The task: find, among 10 crystals of space group P2_1, a crystal whose band gap equals 1.64 eV to within 0.20 eV. HSE06@PBE calculations in GPAW handle one candidate at a time. The structures come from a prior relaxation with PBEsol. Each candidate comes with a known mean atomic mass, listed below.

| candidate | mean atomic mass (u) |
|---|---|
| Cd3S3O10 | 37.09 |
| NaCaSiHO4 | 19.52 |
| WMoS6 | 59.02 |
| Cd3Se3O10 | 45.88 |
| SiO2 | 20.03 |
| Zn3WN4 | 54.50 |
| Zn2SiGeN4 | 35.94 |
| AlGaInN3 | 42.26 |
| CaLiSiHO4 | 17.51 |
| Cd3Te3O10 | 55.00 |

Earlier results for crystals of space group P2_1 show that those with a higher mean atomic mass mostly have a smaller band gap. We use this to guide the choice.

1. The first candidate is CaLiSiHO4, and its band gap comes out as 6.74 eV.
2. Since the value is too high, we choose Cd3Te3O10, with a higher mean atomic mass of 55.00 u, and obtain 3.44 eV.
3. The result exceeds the target. Next comes WMoS6, whose mean atomic mass is higher at 59.02 u, and it yields 1.51 eV.

That matches the target 1.64 eV within the tolerance, and the search stops at this crystal after three runs.